### Which of the crystals of space group R3m that contain selenium has the wanted band gap

Which of 9 crystals of space group R3m that contain selenium comes to a band gap of 0.98 eV, give or take 0.05 eV? To find out, r2SCAN+D3(BJ) calculations in GPAW 26.7.0 are run for one candidate at a time. The candidates are listed below together with their known mean atomic mass.

```
candidate,mean atomic mass (u)
ZnHgSe2,105.98
MoSe2,84.63
HgSnSe2,119.31
Cd2TeSe,107.85
GaInSe2,85.62
TaSe2,112.96
W2Se3S,106.11
Ga2SeS,62.62
GaSe,74.35
```

Within crystals of space group R3m that contain selenium, previous results suggest that a higher mean atomic mass usually comes with a smaller band gap, so the mean atomic mass serves as a guide. The calculation for Cd2TeSe, the first candidate, yields a band gap of 0.68 eV. The value is too low, which points to a lower mean atomic mass. The next choice, ZnHgSe2 at 105.98 u, yields 0.32 eV. The rule of thumb fails for ZnHgSe2, whose result lies further from the target than before. Evidently the mean atomic mass is not the only factor, and the search proceeds. As the result is too low, the search moves to a lower mean atomic mass and takes MoSe2 (84.63 u), which comes out at 0.98 eV. The value is close enough to the target of 0.98 eV, so the search ends with this crystal.